Calculations with PET-OMAD-S in UPET determine the share of Zr replaced by Hf at which ZrC (rock salt) has a volume per atom of 12.2 Å³, to within 0.1 Å³. The available settings are limited to 0, 25, 50, 75 and 100 %.

The first run, at 0 %, gives 12.7 Å³. Run one sat at the edge of the available settings and came out too high. With one side left to search, 50 % is next. Result: 12.5 Å³.

Not far enough yet. Continuing in the same direction to 100 %: 12.2 Å³. The target is 12.2 Å³, and this result is within tolerance. The search ends after three runs.